MACE-MPA-0 calculations in MACE, done one candidate at a time, are used to find which of 11 crystals of space group R3m has a volume per atom within 0.500 Å³ of 19.968 Å³.

For all candidates, the mean atomic mass is known in advance:

```
candidate,mean atomic mass (u)
V2Ga2CoRe3,107.4
BaTiO3,46.6
Ga4As2PN,59.2
AlGaIn2As4,78.3
Si7Pb,50.5
Si6GeC7,23.2
Ti5AlRuC3,40.3
LuYBiP,126.0
Ga4BSb2As3,75.8
SrTiNi2Sb2,82.7
AlBiSbAs,108.2
```

For crystals of space group R3m, earlier results suggest that the volume per atom is mostly larger where the mean atomic mass is higher. We use this as a guide. The first candidate is BaTiO3, and its volume per atom comes out as 13.483 Å³. The result lies below the target, so we pick SrTiNi2Sb2, whose mean atomic mass of 82.7 u is higher. Its result is 21.686 Å³. From a straight line through the two most recent results, the target corresponds to a mean atomic mass of about 75.1 u. The closest remaining crystal is Ga4BSb2As3 (75.8 u), with a result of 23.722 Å³. This goes against the rule: Ga4BSb2As3 is further from the target, not closer. The mean atomic mass evidently does not decide everything, and the search goes on. Because the last result is too high, the next choice is Ga4As2PN, a crystal with a lower mean atomic mass (59.2 u). It gives 19.990 Å³. This crystal meets the target within the tolerance, and no further candidates need to be checked.